At what share of S replaced by O does the mean nearest-neighbour distance of Zn2AlAgS4 (I-42m) reach 2.09 Å, within 0.02 Å? Calculations with r2SCAN+D4 in the unnamed plane-wave code are used to answer this. The available runs are limited to the settings 0, 25, 50, 75 and 100 %.

The search begins at 75 %, which gives 1.95 Å. With the value too low and only one run available, the direction is unknown, and a second run at 50 % returns 2.03 Å. A linear estimate from the last two results places the target near 31 %. The closest setting that can be used is 25 %, which yields 2.09 Å. This falls within the tolerance of the target, so the search ends.